### Adjustment of biaxial strain in the (001) plane to a target mean nearest-neighbour distance in Cu3Pd (Cu3Au type)

The target is a mean nearest-neighbour distance of 2.5140 Å for Cu3Pd (Cu3Au type), with a tolerance of 0.0060 Å. The biaxial strain in the (001) plane is varied between runs, each calculated with PET-MAD-S 1.6 in UPET. At settings other than -4.5, -3, -1.5 and 0 %, no runs could be done.

Starting at 0 %, one obtains 2.5954 Å.

The current result is too high, and stretching a crystal usually moves its atoms apart. This fixes the side on which the next setting is chosen. At −3 % the calculation gives 2.5175 Å.

The result therefore agrees with the target of 2.5140 Å within the tolerance, and no further run is needed.